Which of 11 crystals of three elements has an effective hole mass of 2.19 mₑ within 0.08 mₑ? The effective hole mass is calculated with rev-vdW-DF2 in Quantum ESPRESSO, one candidate at a time. Previously calculated minimum direct gaps of the candidates are given in the table below.

```
candidate         minimum direct gap (eV)
NaPO3 (R3m)                         3.039
BaSnO2 (Pma2)                       1.764
CdPSe3 (R-3)                        1.247
LiPO3 (R3m)                         3.280
SnBi4Te7 (P-3m1)                    0.316
Mo4Te5S3 (Cm)                       0.288
AlIn2Se3 (P1)                       0.688
Ge3I4Br2 (P-3m1)                    1.247
MgCdO2 (P4/nmm)                     1.423
WMoO6 (Pmn2_1)                      2.181
MgGeO2 (Cm)                         2.059
```

Earlier results for crystals of three elements show that those with a larger minimum direct gap mostly have a larger effective hole mass, which guides the choice.

The first candidate, BaSnO2, gives 0.59 mₑ.

The value falls short of the target, so LiPO3, with a larger minimum direct gap of 3.280 eV, comes next and gives 2.38 mₑ.

A straight line through the last two points gives a minimum direct gap of about 3.119 eV. We take NaPO3, whose minimum direct gap of 3.039 eV is nearest among those left, and obtain 2.23 mₑ.

It is thus the crystal sought, identified after three runs.